## Finding the right share of Zr replaced by Pt for a chosen lattice parameter c in ZrSe2 (CdI2 type)

The goal is a lattice parameter c of 4.83 Å for ZrSe2 (CdI2 type), give or take 0.06 Å. The question is what share of Zr replaced by Pt gets there. We use PBE+D3(BJ) calculations in the unnamed plane-wave code to find out. Runs were possible at a fixed set of settings only. These were 0, 25, 50, 75 and 100 %.

The first run is at 75 %. It gives 5.38 Å.

The result is above the target. We need a second point to learn the direction. At 100 %, we get 4.81 Å.

That is within the tolerance, and the search ends.